Which biaxial strain in the (001) plane gives MgSiAs2 (I-42d) a density of 3.73 g/cm³, within 0.01 g/cm³? To find out, we calculate the density with r2SCAN+D3(BJ) in VASP 6.6.1 at several settings. Only the settings -3, -1.5, 0, +1.5 and +3 % are open to calculation, and no values in between can be tried.

Our first calculation is made at -1.5 %. It gives 3.68 g/cm³.

So far the value is too low. Physics gives a clear hint here: stretching a crystal usually lowers its density. Following that hint, we move to -3 % and obtain 3.72 g/cm³. This result lies within the tolerance, which completes the search.